### Finding the biaxial strain in the (0001) plane that gives MgGeN2 (P3m1) a chosen volume per atom

The question is which biaxial strain in the (0001) plane gives MgGeN2 (P3m1) a volume per atom of 12.41 Å³, with a tolerance of 0.02 Å³. Runs with PBE in VASP settle it. The setting must come from the list -1, -0.5, 0, +0.5 and +1 %, as these are the only values at which a run is possible.

The first run, at 0 %, gives 12.31 Å³. So far the value is too low. Given that stretching a crystal usually gives it more volume, the search turns to +0.5 %, where the calculation yields 12.41 Å³. This lies within the tolerance, and the search ends after two runs.